Among 14 crystals that contain magnesium, we look for one whose effective electron mass is 0.281 mₑ, to within 0.008 mₑ. Each candidate is calculated in turn with PBEsol+D3(BJ), using SIESTA 5.4.2. Earlier calculations give the minimum direct gap of every candidate. These values are collected in the following table.

| candidate | minimum direct gap (eV) |
|---|---|
| KMgSb (P4/nmm) | 1.405 |
| Mg5ZnO6 (Cmmm) | 3.933 |
| MgO (rock salt) | 4.676 |
| KMgP (P4/nmm) | 2.118 |
| MgGeO3 (C2/c) | 2.565 |
| KMgAs (P4/nmm) | 1.562 |
| MgZnSe2 (P3m1) | 1.823 |
| MgZnSe2 (P6_3mc) | 1.833 |
| MgSnO3 (R32) | 2.114 |
| Mg2HgTe2Se (I-4m2) | 1.006 |
| MgAl2SiO6 (P-3m1) | 1.507 |
| Mg3Zn3Te5S (P3m1) | 1.428 |
| MgS (rock salt) | 4.010 |
| Mg3BeHg3S7 (R3m) | 0.732 |

Earlier results for crystals that contain magnesium show that those with a larger minimum direct gap mostly have a larger effective electron mass. This guides the choice of the next candidate.

The search starts with Mg3Zn3Te5S. Its effective electron mass is 0.139 mₑ.

The result lies below the target. We therefore turn to a crystal with a larger minimum direct gap, namely MgGeO3 (2.565 eV), and obtain 0.338 mₑ.

A straight line through the last two results puts the target at a minimum direct gap of about 2.239 eV. Of the remaining candidates, KMgP comes nearest, at 2.118 eV, and it gives 0.282 mₑ.

This crystal satisfies the search, which ends here after three runs.